The target was a maximum gap near the Fermi level of 1.550 eV, within 0.090 eV. The candidates were 11 point defects in crystals that contain silicon. I calculated one at a time, with r2SCAN+D3(BJ) in the unnamed plane-wave code.

Here is the distance to the site's neighbours of each candidate from earlier calculations.

| candidate | crystal structure | defect | mean distance to neighbours (Å) |
|---|---|---|---|
| SrSiO3 | cubic perovskite | S-doped, cell of 40 atoms | 2.24 |
| SiO2 | rutile | Ir-doped, cell of 48 atoms | 1.94 |
| Si3SnC4 | P-43m | Bi-doped, cell of 64 atoms | 2.15 |
| TiSiO4 | P-6m2 | Al-doped, cell of 36 atoms | 1.73 |
| Si3N4 | P6_3/m | S-doped, cell of 42 atoms | 2.17 |
| Mg2SiGeN4 | P2_1 | Al-doped, cell of 32 atoms | 1.91 |
| ZrSiO4 | I4_1/amd | Sb-doped, cell of 48 atoms | 2.24 |
| Si2SnC3 | Cm | Ga-doped, cell of 24 atoms | 2.04 |
| SiS2 | CdI2 type | Ge-doped, cell of 27 atoms | 2.37 |
| Cd2SiGeO6 | R3 | Sb-doped, cell of 40 atoms | 2.00 |
| SiB3 | Imma | Bi-doped, cell of 64 atoms | 2.20 |

Earlier results for point defects in crystals that contain silicon show that those with a larger distance to the site's neighbours mostly have a smaller maximum gap near the Fermi level. I used that to pick the next candidate.

1. I started with Al-doped Mg2SiGeN4, which gave 3.722 eV.
2. Too high. Next was S-doped SrSiO3, with a larger distance to the site's neighbours of 2.24 Å. The result was 3.081 eV.
3. The result was above the target. So I went to a larger distance to the site's neighbours and chose Ge-doped SiS2 (2.37 Å). That gave 1.513 eV.

That matches 1.550 eV within the tolerance. This is the one. It took three runs.